**Finding the biaxial strain in the (100) plane that gives Zr4HfTiN6 (Cm) a target density**

Goal: a density of 8.10 g/cm³ for Zr4HfTiN6 (Cm), within 0.02 g/cm³, by varying the biaxial strain in the (100) plane. All runs use MACE-MPA-0 in MACE 0.3.16. The available settings are -3.6, -2.4, -1.2 and 0 %. Runs at other settings are not possible.

The search starts at 0 % with a result of 7.99 g/cm³. The current value is too low. Since stretching a crystal usually lowers its density, the next run uses -2.4 %, which gives 8.23 g/cm³. From a straight line through the last two results, the target lies near -1.1 %. At -1.2 %, the closest available setting, the result is 8.11 g/cm³. The run at -1.2 % gives 8.11 g/cm³, which meets the target of 8.10 g/cm³. The search took three runs.